Target: band gap of LiFeF4 (I4_1/amd) at 0.88 eV ± 0.01 eV. Variable: pressure. Method PBEsol, program GPAW 26.7.0. Geometry from a prior relaxation with PBE. Runs are available only at 0, 2.5, 5 and 7.5 GPa.

At 7.5 GPa: 0.79 eV. Result of the first run is below the target. That run already sat at the limit of the range, so the search can only move one way. 2.5 GPa gives 0.84 eV. Estimate by straight line: −1.5 GPa. Next run at 0 GPa: 0.88 eV. The result is close enough to 0.88 eV. Search ends.